I looked for the share of Ge replaced by Si that brings the band gap of Ge2N2O (Cmc2_1) to 5.746 eV, within 0.200 eV, using PBE in CP2K. We can only run at 0, 25, 50, 75 and 100 %, which means the closest match among those is the best we can report.

The first run, at 50 %, gives 3.720 eV. Too low. With only one point it isn't clear which way to move, so I tried 75 % next and got 4.309 eV. The value moved towards the target without reaching it, so 100 %, further along, is next. It comes out at 5.794 eV. Good enough, as it's inside the tolerance, and the search ends there.